Among 13 crystals of three elements, we look for a crystal whose maximum zone-centre phonon frequency without LO shift equals 283.26 cm⁻¹ within 20.00 cm⁻¹. Each candidate is calculated in turn with PBE in Quantum ESPRESSO 7.5.

The table below lists the mean atomic mass of each candidate, which is known beforehand.

\begin{tabular}{lr}
\hline
candidate & mean atomic mass (u) \\
\hline
ScAlO3 (R3c) & 24.0 \\
SnSiO4 (C222\_1) & 35.1 \\
Ba3CaF8 (Pm-3m) & 50.3 \\
NaAgCl2 (R-3m) & 50.4 \\
FeNi2Si (Heusler) & 50.3 \\
ScInO3 (R3c) & 41.6 \\
YAgO2 (P6\_3/mmc) & 57.2 \\
Al2InN3 (Cmc2\_1) & 35.1 \\
Tl3SbTe3 (R3m) & 159.7 \\
Ca2ClF3 (R3m) & 28.8 \\
MgCd2Se3 (P3m1) & 81.0 \\
Li7Au2N3 (R-3m) & 40.4 \\
CdPbF4 (R-3m) & 65.9 \\
\hline
\end{tabular}

We rely on earlier results for crystals of three elements, in which a higher mean atomic mass mostly accompanies a lower maximum zone-centre phonon frequency without LO shift, to select among the candidates.

For YAgO2, the first candidate, we obtain a maximum zone-centre phonon frequency without LO shift of 621.93 cm⁻¹.

This is too high, so we turn to a crystal with a higher mean atomic mass: MgCd2Se3, with 81.0 u, gives 278.16 cm⁻¹.

This meets the target: MgCd2Se3 gives 278.16 cm⁻¹, and the search takes two runs.